### CuPt (R-3m): density against pressure

At which pressure does the density of CuPt (R-3m) reach 16.419 g/cm³, within 0.020 g/cm³? Calculations with PBEsol in VASP answer this. Runs are possible only at 0, 1.5, 3 and 6 GPa.

We begin at 0 GPa and get 16.027 g/cm³. The current value is too low. Physics tells us that pressure raises the density. This points to 3 GPa, which gives 16.232 g/cm³. A linear estimate from the last two runs gives about 5.7 GPa. The closest setting we can use is 6 GPa. The result is 16.427 g/cm³. This is within the tolerance of the target value. We stop here after three runs.